# Re3B (Cmcm): finding the pressure for a given lattice parameter b

Problem: at which pressure does the lattice parameter b of Re3B (Cmcm) reach 9.324 Å, to within 0.005 Å? This is answered by calculations with PBE in GPAW. The available settings are 0, 4, 8 and 12 GPa. Runs cannot be performed anywhere else.

Run 1 at 0 GPa: 9.390 Å.

So far the result is too high, and pressure usually shortens the lattice parameters. This points to 4 GPa, where we obtain 9.357 Å.

A straight line through the two latest results meets the target near 8.0 GPa, so the next run is at 8 GPa: 9.327 Å.

That lies within the tolerance, and the search is complete after three runs.